Finding a wanted elastic constant C11 within crystals of space group Fm-3m

Which of 12 crystals of space group Fm-3m has an elastic constant C11 of 160.10 GPa, within 10.00 GPa? To answer this, PBE calculations in the unnamed code were run for one candidate at a time.

The table below records the mean nearest-neighbour distance of each candidate, taken from earlier calculations.

| candidate | mean nearest-neighbour distance (Å) |
|---|---|
| CaLaAl2O6 | 2.0493 |
| Cs2WCl6 | 2.6915 |
| Sc6Cr2CN | 2.4328 |
| Rb2WCl6 | 2.6602 |
| K2WCl6 | 2.6393 |
| Cs2HfCl6 | 2.7683 |
| Cs2ZnMoF6 | 2.3822 |
| Cu6PtAs | 2.6471 |
| Sr2HfFeO6 | 2.0904 |
| NiCu6Pt | 2.5959 |
| KLaHf2O6 | 2.2418 |
| Tl2WCl6 | 2.6401 |

Earlier results for crystals of space group Fm-3m showed that those with a larger mean nearest-neighbour distance mostly had a lower elastic constant C11. This trend guided the choice of candidates.

The search began with Cu6PtAs, which gave 179.81 GPa. Above target, so the search moved to a larger mean nearest-neighbour distance: Cs2WCl6 (2.6915 Å) gave 12.98 GPa. The result lay below the target. The next candidate, Rb2WCl6, had a smaller mean nearest-neighbour distance (2.6602 Å) and gave 15.57 GPa. The search ended without a match. Based on the results so far and the rule that guided the search, the wanted crystal was expected to have a mean nearest-neighbour distance between 2.6471 Å and 2.6602 Å, but no untried candidate fell in that range. The closest result was that of Cu6PtAs, at 179.81 GPa.